Among 11 crystals of space group Pc, the search is for a crystal with a volume per atom of 10.17 Å³, within 0.70 Å³, and the candidates are taken one by one and calculated with PBEsol using VASP. The search can draw on the mean atomic mass, known for every candidate and set out in the table below.

```json
[
  {"candidate": "ZnPdP4", "mean atomic mass (u)": 49.3},
  {"candidate": "VWO4", "mean atomic mass (u)": 49.8},
  {"candidate": "Cd3HgSe4", "mean atomic mass (u)": 106.7},
  {"candidate": "Ga4SnSe7", "mean atomic mass (u)": 79.2},
  {"candidate": "ZrWN2O2", "mean atomic mass (u)": 55.8},
  {"candidate": "NaIn2AgSe4", "mean atomic mass (u)": 84.5},
  {"candidate": "Ga4As3P", "mean atomic mass (u)": 66.8},
  {"candidate": "HfWO4", "mean atomic mass (u)": 71.1},
  {"candidate": "Mg2GeSnN4", "mean atomic mass (u)": 37.0},
  {"candidate": "CdPdP4", "mean atomic mass (u)": 57.1},
  {"candidate": "HgPdP4", "mean atomic mass (u)": 71.8}
]
```

Previous results for crystals of space group Pc suggest a common trend: where the mean atomic mass is higher, the volume per atom is mostly larger as well, and the search draws on this.

The search opens with HgPdP4, for which the volume per atom comes to 17.98 Å³. With the value too high, the next choice is VWO4, which has a lower mean atomic mass of 49.8 u and gives 10.35 Å³. This crystal thus meets the target of 10.17 Å³, which concludes the search.